The question was at which strain along [0001] under uniaxial stress the volume per atom of Zn2Cd3O5 (R-3m) reaches 12.216 Å³, within 0.007 Å³. We answered it with PBE calculations in the unnamed plane-wave code. Runs were only possible at -1, 0, +1 and +2 %.

We started at 0 %, which gave 12.132 Å³.

Because stretching a crystal usually gives it more volume and the last result was too low, the next setting followed directly: +1 %. Its run gave 12.175 Å³.

The last two runs, joined by a straight line, pointed to about +2.0 %. The next run was at +2 %, the nearest available setting, and gave 12.220 Å³.

With that, the target was met and the search was closed.